## How the biaxial strain in the (001) plane controls the reflectance at 589 nm of TiSn3Se7S (Pm)

The question is this. At which biaxial strain in the (001) plane does the reflectance at 589 nm of TiSn3Se7S (Pm) reach 37.4 %, within 0.1 %? Calculations with rev-vdW-DF2 in VASP 6.6.1 will answer it. Only the settings -2.4, -1.6, -0.8 and 0 % can be computed. Values between them are not available.

The search starts at -1.6 %, which gives 36.7 %. So far the value is too low. To learn which way to go, we calculate at 0 % as well. This gives 37.4 %. That value falls within the tolerance, and the search stops here.